The target is a mean nearest-neighbour distance of 2.58 Å, within 0.02 Å. The candidates are 14 crystals that contain ruthenium. One candidate at a time is calculated with PBEsol in GPAW. The mean atomic mass of each candidate is already known. The table lists it.

| candidate | structure | mean atomic mass (u) |
|---|---|---|
| Ti5Ru3 | P4/mmm | 67.82 |
| PtRuS4 | Cmmm | 70.73 |
| BaCaRu2O6 | I-42m | 47.55 |
| RuMo2N3 | P-6m2 | 55.83 |
| La2Ru6SiGe3 | P-6m2 | 94.18 |
| RuMoGe2 | P2_1 | 85.57 |
| CoNi2RuSi8 | P4mm | 41.84 |
| Al4CuRu | I422 | 45.42 |
| Al6Cu2Ru | Cmcm | 43.34 |
| CoIr2Ru3 | P-3m1 | 124.43 |
| AlRu3 | Immm | 82.55 |
| ScRuGe | P-62m | 72.89 |
| AlAuRu3B7 | Pm | 50.24 |
| Ru12WMo3 | Pmm2 | 105.28 |

Earlier results for crystals that contain ruthenium show a trend. Those with a higher mean atomic mass mostly have a larger mean nearest-neighbour distance. This guides the choice of candidate.

First, Al4CuRu is calculated. It gives 2.55 Å. The target is higher. Hence BaCaRu2O6 is tried, whose mean atomic mass is higher at 47.55 u. Its value is 2.09 Å. The result for BaCaRu2O6 moved away from the target. This runs against the rule of thumb. So the mean atomic mass is not all that counts. The search goes on. A result that is too low calls for a higher mean atomic mass. The candidate Ru12WMo3 has 105.28 u. It yields 2.66 Å. If the last two results are joined by a straight line, the target corresponds to a mean atomic mass of roughly 97.18 u. Among those not yet calculated, La2Ru6SiGe3 (94.18 u) is nearest, and the result is 2.58 Å. The crystal matches the target within the tolerance. No further candidates are needed.